Goal: among 11 crystals of space group I4/mmm that contain antimony, find one with a formation energy of -0.37 eV/atom within 0.03 eV/atom. Each candidate is calculated in turn with PET-OMat-S using UPET 0.3.1. From earlier calculations, each candidate has a known mean nearest-neighbour distance:

| candidate | mean nearest-neighbour distance (Å) |
|---|---|
| Pt3Sb | 2.812 |
| BaMnSb2 | 3.045 |
| InAg4Sn2Sb | 2.907 |
| BaMnBiSb | 3.093 |
| BaCrSb2 | 3.073 |
| BaCdSb2 | 3.199 |
| BaHfSb2 | 3.159 |
| Ca2Sb | 3.222 |
| Ni4Sn2BiSb | 2.613 |
| CaMnSb2 | 2.914 |
| InNi4Sn2Sb | 2.615 |

The choice is guided by earlier results for crystals of space group I4/mmm that contain antimony: where the mean nearest-neighbour distance is larger, the formation energy is mostly lower.

1. The first candidate is BaMnSb2, and its formation energy comes out as -0.46 eV/atom.
2. That is too low, so a crystal with a smaller mean nearest-neighbour distance is next: InAg4Sn2Sb, whose mean nearest-neighbour distance is 2.907 Å. It gives 0.16 eV/atom.
3. Above target, so the search moves to a larger mean nearest-neighbour distance: CaMnSb2 at 2.914 Å gives -0.38 eV/atom.

This crystal is the one sought, matching -0.37 eV/atom. The search ends after three runs.